At which share of Ir replaced by Pt does the formation energy of Al4Ir3 (C2/m) reach −0.698 eV/atom, within 0.020 eV/atom? PBE calculations in the unnamed code answer this. Calculations are available only at the following settings: 0, 33.3, 66.7 and 100 %.

At 100 %, the first run yields −0.757 eV/atom. Since the first run sat at the edge of the available settings and fell short, the next run uses 33.3 % from the remaining side. The result is −0.577 eV/atom.

The last two runs, joined by a straight line, meet the target at about 78 %. The run at 66.7 %, the nearest available, gives −0.656 eV/atom. No available setting meets the target of −0.698 eV/atom. The results for the neighbouring settings 66.7 % and 100 % bracket it, but neither lies within the tolerance. The closest is 66.7 %, with −0.656 eV/atom. A straight line between the two results reaches the target at about 81 %.

All runs, in the order performed, are collected in the table below.

```
share replaced (%),formation energy (eV/atom)
100,-0.757
33.3,-0.577
66.7,-0.656
```